Search over pressure for a target density of AlGa6Sb7 (Imm2)

The pressure is sought at which the density of AlGa6Sb7 (Imm2) comes to 5.54 g/cm³, to within 0.03 g/cm³. Runs use CHGNet 0.3.0 with the chgnet package. The answer is limited to the computed settings, which are 0, 1.5, 3 and 6 GPa.

A first calculation at 0 GPa yields 5.15 g/cm³. The current result is too low, and pressure raises the density. The search therefore moves to 1.5 GPa. This gives 5.37 g/cm³. By linear estimate from the last two runs, the target lies near 2.7 GPa. The run at 3 GPa, the closest setting available, gives 5.55 g/cm³. The result meets the target of 5.54 g/cm³ within the tolerance. The search is complete.

The table that follows lists each run described above, in order.

```
pressure (GPa),density (g/cm³)
0,5.15
1.5,5.37
3,5.55
```